# The mean nearest-neighbour distance of crystals of space group Cm: a targeted screening

This search looks among 10 crystals of space group Cm for one whose mean nearest-neighbour distance is 1.97 Å within 0.03 Å, calculating candidates one by one with PBEsol in VASP 6.6.1. The candidates and their known mean atomic mass are listed below.

| candidate | mean atomic mass (u) |
|---|---|
| ZnCd2TeSe2 | 96.0 |
| ZrGePb2N4 | 79.3 |
| AlInB4P3N3 | 26.7 |
| Ga3InO6 | 42.0 |
| TaNb2W3C5 | 88.9 |
| Ga5BP3N3 | 41.2 |
| TaMoSi2Ge2 | 79.7 |
| HfTiTaVSi8 | 56.9 |
| AlIn2Sb2N | 85.7 |
| Zr4HfV2N7 | 53.1 |

Since earlier results for crystals of space group Cm show a higher mean atomic mass mostly accompanying a larger mean nearest-neighbour distance, the search among them relied on this tendency. The first calculation, for TaMoSi2Ge2, yields 2.64 Å. To bring the result down, we choose a crystal with a lower mean atomic mass, Ga5BP3N3 at 41.2 u, which gives 1.96 Å. Since this result lies within the tolerance, the crystal is the one sought, and no further candidates were needed.